**Finding the share of Mg replaced by Au that gives Mg5ZnO6 (C2/m) a target gap between filled and empty levels**

Target: a gap between filled and empty levels of 0.29 eV for Mg5ZnO6 (C2/m), within 0.09 eV. The share of Mg replaced by Au is varied. Runs use PBEsol in Quantum ESPRESSO. Runs are available only at 0, 6.67, 10 and 20 %.

The search starts at 20 %. The result is 0.00 eV. First run: extreme setting, value too low. Remaining settings lie on one side. Run at 10 % gives 0.13 eV. The value moved the right way, not far enough. Going on to 6.67 % gives 0.35 eV. This is within the tolerance. The search ends. By interpolation between runs, the setting for exactly 0.29 eV is about 7.58 %.